Identifying, among silver-doped crystals that contain silicon, a crystal with a specified substitution energy

To find a crystal with a substitution energy of 1.632 eV, within 0.040 eV, among 8 silver-doped crystals that contain silicon, the candidates are calculated successively with PET-OMAD-S in UPET. The candidates, together with their distances to the site's neighbours from earlier calculations, are listed below.

| candidate | crystal structure | defect | mean distance to neighbours (Å) |
|---|---|---|---|
| LaRu2Si2 | I4/mmm | Ag-doped, cell of 25 atoms | 2.517 |
| CaAl8Au4Si | P4mm | Ag-doped, cell of 28 atoms | 2.578 |
| ZnCu2SiTe4 | I-42m | Ag-doped, cell of 32 atoms | 2.715 |
| Co3RhSi4 | R3 | Ag-doped, +1.6% biaxial strain in the (0001) plane, cell of 32 atoms | 2.639 |
| MgHgPtSi | P6_3mc | Ag-doped, cell of 32 atoms | 2.821 |
| Ni2Ir3RuSi3 | P3m1 | Ag-doped, cell of 36 atoms | 2.653 |
| Mg2Si | antifluorite | Ag-doped, cell of 48 atoms | 2.747 |
| PdPtSi | half-Heusler | Ag-doped, cell of 24 atoms | 2.505 |

Earlier results for silver-doped crystals that contain silicon show that those with a larger distance to the site's neighbours mostly have a lower substitution energy, and this guides the choice of candidates. The first calculation, for Ag-doped Co3RhSi4, gives a substitution energy of 2.992 eV. This result is too high, so a crystal with a larger distance to the site's neighbours is taken next: Ag-doped MgHgPtSi, with a distance to the site's neighbours of 2.821 Å. It gives -0.476 eV. A straight line through the preceding two results meets the target at a distance to the site's neighbours of approximately 2.710 Å. The candidate closest to this is Ag-doped ZnCu2SiTe4, with 2.715 Å, and it yields 0.653 eV. The last two results, joined by a straight line, point to a distance to the site's neighbours of about 2.623 Å. This is best matched among the remaining candidates by Ag-doped Ni2Ir3RuSi3 (2.653 Å), for which the value is 1.601 eV. The result matches the target of 1.632 eV, so this crystal is the one sought.